For Ge (P4_32_12), I searched for the thickness of a hydrogen-capped film with (001) faces that gives a minimum direct gap of 2.1 eV, within 0.1 eV. The runs used PBEsol in GPAW. The settings available to me are 5.3, 7, 8.8 and 10.5 Å, and nothing in between.

I started at 10.5 Å. That gives 1.2 eV. My first run sat at the very end of the available settings. Its value came out too low. So the search can only move in one direction. I ran 8.8 Å next. The result is 1.4 eV.

Still short of the target, though in the right direction. At 7 Å the result is 1.6 eV. The direction was right, the distance too short. The next run, at 5.3 Å, gives 2.0 eV. This is close enough to 2.1 eV. The search ends after four runs.